Among 10 point defects in crystals that contain aluminium, is there one whose defect formation energy comes to 2.081 eV, within 0.300 eV? The defect formation energy of each candidate is worked out in turn, using MACE-MPA-0 in MACE 0.3.16. Previous calculations supply the maximum shift of a host atom of all the candidates, gathered in the table below.

```json
[
  {"candidate": "Al4NiRhRu2", "crystal structure": "Pmm2", "defect": "Ni-on-Al antisite (next to 6 Al, 2 Rh and 6 Ru), cell of 32 atoms", "max. shift of a host atom (Å)": 0.03},
  {"candidate": "BaAl2B2O7", "crystal structure": "R32", "defect": "O vacancy (2-fold site), cell of 47 atoms", "max. shift of a host atom (Å)": 0.34},
  {"candidate": "ZnAl4Pd", "crystal structure": "I222", "defect": "Pd vacancy, −1.2% biaxial strain in the (100) plane, cell of 23 atoms", "max. shift of a host atom (Å)": 0.21},
  {"candidate": "AlGa2As3", "crystal structure": "P3m1", "defect": "As interstitial, cell of 25 atoms", "max. shift of a host atom (Å)": 0.76},
  {"candidate": "Ga3AlN4", "crystal structure": "Pm", "defect": "Al-on-Ga antisite (site 1 of 3), cell of 32 atoms", "max. shift of a host atom (Å)": 0.06},
  {"candidate": "Sr2AlSbO6", "crystal structure": "Fm-3m", "defect": "Sb vacancy, cell of 39 atoms", "max. shift of a host atom (Å)": 0.25},
  {"candidate": "Zr3Hf3Al2N2", "crystal structure": "Amm2", "defect": "Al-on-Hf antisite (14-fold site), cell of 30 atoms", "max. shift of a host atom (Å)": 0.20},
  {"candidate": "ScAlIn2O6", "crystal structure": "R3", "defect": "Sc-on-In antisite (site 1 of 2), cell of 40 atoms", "max. shift of a host atom (Å)": 0.06},
  {"candidate": "InAlN2", "crystal structure": "I-42d", "defect": "Al-on-In antisite, cell of 32 atoms", "max. shift of a host atom (Å)": 0.20},
  {"candidate": "Al5In3N8", "crystal structure": "P3m1", "defect": "N vacancy (site 2 of 8), cell of 47 atoms", "max. shift of a host atom (Å)": 0.21}
]
```

Earlier results for point defects in crystals that contain aluminium show that those with a larger maximum shift of a host atom mostly have a higher defect formation energy as well, which helps to guide the choice.

For the As interstitial in AlGa2As3, the first crystal calculated, the defect formation energy is 2.841 eV. To bring the value down, the next choice has a smaller maximum shift of a host atom: the O vacancy in BaAl2B2O7, at 0.34 Å, giving 5.806 eV. Contrary to the rule of thumb, the O vacancy in BaAl2B2O7 takes us further from the target, a reminder that the maximum shift of a host atom is not the whole story. We carry on. Since the value is above the target, a crystal with a smaller maximum shift of a host atom comes next. The Al-on-Hf antisite in Zr3Hf3Al2N2, whose maximum shift of a host atom is 0.20 Å, yields 1.746 eV. Since the value is below the target, a crystal with a larger maximum shift of a host atom comes next. The Pd vacancy in ZnAl4Pd, whose maximum shift of a host atom is 0.21 Å, yields 2.212 eV. With that result, the search has found its crystal, after four runs.